Task: find the pressure at which Cd2AsI (P-6m2) has a lattice parameter c of 7.205 Å (tolerance 0.005 Å). Method: r2SCAN, in VASP. The admissible settings are 0, 0.5, 1 and 2 GPa, and no others.

At 0.5 GPa, the first run gives 7.277 Å.

It is known that pressure usually shortens the lattice parameters. With the value too high, the search moves to 2 GPa, which gives 7.206 Å.

This is close enough to the target, and the search ends here after two runs.